Objective: the biaxial strain in the (10-10) plane at which SiC (R3m) has a density of 3.26 g/cm³, to within 0.01 g/cm³. Method: PBEsol as implemented in VASP. Calculations are available only at the following settings: -0.8, 0, +0.8 and +1.6 %.

An initial run at 0 % gives 3.22 g/cm³. The result so far is too low. Given that stretching a crystal usually lowers its density, -0.8 % is chosen next and yields 3.26 g/cm³. This lies within the tolerance, and the search ends.